# Shear strain between [100] and [001] as a control on the mean nearest-neighbour distance of TaAlRu2 (P4/mmm)

Calculations with PBE in VASP serve to locate the shear strain between [100] and [001] at which TaAlRu2 (P4/mmm) reaches a mean nearest-neighbour distance of 2.67 Å, within 0.01 Å. Only the settings 0, +1.8, +3.6 and +5.4 % were available for the runs.

The search begins at +3.6 %, with a result of 2.64 Å. The result lies below the target. To find out which way to move, the next run is made at +5.4 %, which gives 2.62 Å.

That step was in the wrong direction. On the other side, at +1.8 %, the result is 2.65 Å. From a linear estimate through the last two runs, the target lies near −0.6 %, so the next run is at 0 %, the closest setting available. It gives 2.67 Å. This meets the target of 2.67 Å: at 0 %, the value is 2.67 Å, after four runs.